The target is a Fermi velocity of 6.4 ×10⁵ m/s for TaS2 (CdI2 type), with a tolerance of 0.1 ×10⁵ m/s. The pressure is varied, and each setting is calculated with PBE+D3(BJ) in VASP. Only the values 0, 2, 4 and 8 GPa can be sampled in the calculations.

At 0 GPa, the first run gives 5.6 ×10⁵ m/s. Run one used the outermost setting, and the value came out too low. The remaining settings are all on one side. The search moved to 4 GPa. This run gave 6.0 ×10⁵ m/s. A straight line through the last two runs reaches the target at about 8.0 GPa. The nearest available setting is 8 GPa, which gives 6.4 ×10⁵ m/s. This result lies close enough to the target of 6.4 ×10⁵ m/s. The search stops after three runs.